# Locating a prescribed formation energy among crystals that contain tantalum

Task: among 13 crystals that contain tantalum, find one with a formation energy of -0.65 eV/atom (tolerance 0.09 eV/atom). Method: SevenNet-0, in SevenNet, one candidate per run.

Values of mean nearest-neighbour distance from earlier calculations are as follows.

| candidate | structure | mean nearest-neighbour distance (Å) |
|---|---|---|
| Ta2V2Si4As3P | I4mm | 2.5399 |
| LiTaO3 | R3c | 1.9585 |
| TaInN2F2 | P-4m2 | 2.0785 |
| TaWMoP3 | R3 | 2.4689 |
| Ta2PdO6 | Cmmm | 1.9884 |
| TaWMoSi6 | Cm | 2.6310 |
| Mg2TaAlO6 | Fm-3m | 2.0366 |
| HfTa2NbO8 | Pmmm | 2.0440 |
| TaWSi4 | Cmmm | 2.6560 |
| TaNb3V2C6 | C2/m | 2.1528 |
| TiTaNb2Co8 | P3m1 | 2.4926 |
| TaNbC2 | P4/mmm | 2.2462 |
| KLiTa2O6 | Pmm2 | 2.0381 |

Trend for crystals that contain tantalum from earlier results: larger mean nearest-neighbour distance, mostly higher formation energy. The candidates are chosen accordingly.

1. First, Ta2V2Si4As3P. Result: -0.46 eV/atom.
2. Too high, so a crystal with a smaller mean nearest-neighbour distance is next: TiTaNb2Co8, with mean nearest-neighbour distance 2.4926 Å. It gives -0.24 eV/atom.
3. Result for TiTaNb2Co8: further from the target, against expectation from mean nearest-neighbour distance. The search continues nonetheless. Since the last result is too high, the next candidate has a smaller mean nearest-neighbour distance: TaWMoP3, at 2.4689 Å, giving -0.67 eV/atom.

This crystal is the one sought, and the search ends.